Among 15 crystals with the cubic perovskite structure, one with a minimum direct gap of 3.522 eV, within 0.300 eV, is wanted. Calculations with HSE06@PBE in GPAW treat one candidate at a time. A separate relaxation with r2SCAN supplied the crystal structures.

The mean atomic mass of every candidate is already known. The table lists it.

| candidate | mean atomic mass (u) |
|---|---|
| BaZrO3 | 55 |
| NaTaO3 | 50 |
| CsCdBr3 | 97 |
| NaMgF3 | 21 |
| CaHfO3 | 53 |
| SrSnO3 | 51 |
| KTaO3 | 54 |
| LiNbO3 | 30 |
| KNbO3 | 36 |
| HfGeO3 | 60 |
| NaCdCl3 | 48 |
| CsCaF3 | 46 |
| SnPbO3 | 75 |
| CsSnBr3 | 98 |
| CaSnO3 | 41 |

Among crystals with the cubic perovskite structure, a higher mean atomic mass has in earlier results mostly gone together with a smaller minimum direct gap. The search draws on this tendency.

Starting with CsCaF3, we obtain 9.264 eV. Since the value is too high, the next candidate should have a higher mean atomic mass. For CsSnBr3 (98 u), the result is 0.785 eV. A straight line through the last two results puts the target at a mean atomic mass of about 81 u. Among the remaining candidates, SnPbO3 comes nearest with 75 u, and it gives 4.152 eV. This is too high, so a crystal with a higher mean atomic mass comes next. It is CsCdBr3, with a mean atomic mass of 97 u, and it gives 2.209 eV. The search ends without a match. On the results so far and the rule that guided the search, the wanted crystal should have a mean atomic mass between 75 u and 97 u. None of the untried candidates lies in that range. The closest result was that of SnPbO3, at 4.152 eV.